Which of 8 crystals that contain gallium had an elastic constant C11 of 102.4 GPa, within 5.0 GPa? To find out, we calculated the elastic constant C11 of one candidate at a time, using PBE+D3(BJ) in Quantum ESPRESSO. The following table shows the volume per atom for each candidate, taken from earlier calculations.

| candidate | structure | volume per atom (Å³) |
|---|---|---|
| GaInSe2 | R3m | 26.6 |
| GaInS2 | P-3m1 | 23.8 |
| GaBP2 | R3m | 15.6 |
| AlGaO3 | R3m | 10.4 |
| GaInS2 | P-6m2 | 23.8 |
| GaInSeS | R3m | 25.0 |
| AlGaSeS | P3m1 | 23.0 |
| Ga2AsP | P-4m2 | 21.5 |

Among crystals that contain gallium, a larger volume per atom had mostly gone together with a lower elastic constant C11 in earlier results. This pattern helped us decide which candidate to try. We began with GaInS2 (P-6m2) and obtained an elastic constant C11 of 88.1 GPa. Since the value was too low, the next candidate needed a smaller volume per atom. We took AlGaSeS (23.0 Å³), which gave 101.6 GPa. The value lay within the tolerance, so this crystal was the one, and the search was complete after two runs.